### Crystals that contain cadmium screened for band gap

We calculate the band gap of 14 crystals that contain cadmium one after the other with PBE in CP2K, until a value lies within 0.10 eV of 0.40 eV. The geometries come from a prior relaxation with PBEsol. The following table gives the known mean atomic mass of every candidate.

| candidate | mean atomic mass (u) |
|---|---|
| In2Cd3Pt3 (Pmm2) | 144.0 |
| CdZnS2 (P3m1) | 60.5 |
| Mg4Cd4Se3S5 (R3m) | 59.0 |
| AlCd3Ni3As (Pmm2) | 76.9 |
| CdRuAs2 (R3m) | 90.8 |
| ZnCdH2F2 (Cmmm) | 36.3 |
| ZnCdTeSe (P3m1) | 96.1 |
| Mg2CdWTe6 (Pmmn) | 111.0 |
| CdAg (WC type) | 110.1 |
| CdAg3 (P6_3/mmc) | 109.0 |
| MgZnCd2F8 (Immm) | 38.9 |
| CdNi3O4 (C2/m) | 44.1 |
| Mg2ZnCdO4 (P4mm) | 36.3 |
| MgHf2CdO6 (Pmn2_1) | 59.0 |

Earlier results show a trend for crystals that contain cadmium. Those whose mean atomic mass is higher mostly have a smaller band gap, and this guides the selection. For MgHf2CdO6, the first candidate, the band gap comes out at 3.31 eV. Too high. Next is Mg2CdWTe6, whose mean atomic mass is higher at 111.0 u. Result: 0.00 eV. Linear estimate from the last two results: a mean atomic mass of about 104.7 u. Nearest remaining candidate: CdAg3 (109.0 u). Result: 0.00 eV. Too low. Next is ZnCdTeSe, whose mean atomic mass is lower at 96.1 u. Result: 0.77 eV. With four runs completed, the results and the guiding rule narrow the mean atomic mass of the wanted crystal to the range from 96.1 u to 109.0 u. The candidate list contains no untried crystal in this range, so the search ends here. The nearest result was 0.77 eV, for ZnCdTeSe.